Among 13 crystals of space group Cm, which one reaches a band gap of 2.36 eV, to within 0.08 eV? Candidates are calculated one by one with PBE in the unnamed plane-wave code. The following table gives the known mean atomic mass for every candidate.

| candidate | mean atomic mass (u) |
|---|---|
| AlGa5N6 | 38 |
| Mg3Cd2Te3Se2 | 84 |
| Zn2Cd4Se5S | 84 |
| Al3Ga3Bi2As4 | 84 |
| Sc2Al2GaInN6 | 34 |
| Cs4NbBiBr9Cl3 | 92 |
| Ca2Mg4As3N | 42 |
| Fe4Ni3PdB8 | 37 |
| In6AsP5 | 77 |
| Al2Ga3InN6 | 38 |
| ScGa2N3 | 38 |
| KYAl2Au2 | 96 |
| Si2GeSn5 | 90 |

For crystals of space group Cm, earlier results suggest that a higher mean atomic mass mostly goes with a smaller band gap, and the choice of candidates follows this.

I start with Cs4NbBiBr9Cl3, which gives 0.50 eV. Below target. The next choice is AlGa5N6, with a lower mean atomic mass of 38 u, giving 2.04 eV. The value falls short, so I move to Sc2Al2GaInN6, where the mean atomic mass is lower (34 u). It gives 2.31 eV. At 2.31 eV, Sc2Al2GaInN6 satisfies the target of 2.36 eV. In total, three runs were made.